We want to find the share of Cu replaced by Ag at which the formation energy of TaCu3Te2S2 (Cmm2) comes to -0.4518 eV/atom, to within 0.0030 eV/atom, using PET-OMat-S calculations in UPET 0.3.1. We can run the calculation at 0, 33.3, 66.7 and 100 %, but not at settings between these values.

Our first calculation was done at 66.7 %. It gives -0.4272 eV/atom.

Too high, and with one run we do not know in which direction to change the setting. The second run, at 100 %, gives -0.4000 eV/atom.

Drawing a straight line through the last two results puts the target at roughly 37 %. The next run was therefore at 33.3 %, the nearest available setting, and gives -0.4449 eV/atom.

Since the last step did not go far enough, the next setting is 0 %, further in the same direction, with a result of -0.4529 eV/atom.

That result falls inside the tolerance, and the search ends after four runs.

If we interpolate between the runs, the setting for exactly -0.4518 eV/atom comes out near 4.6 %.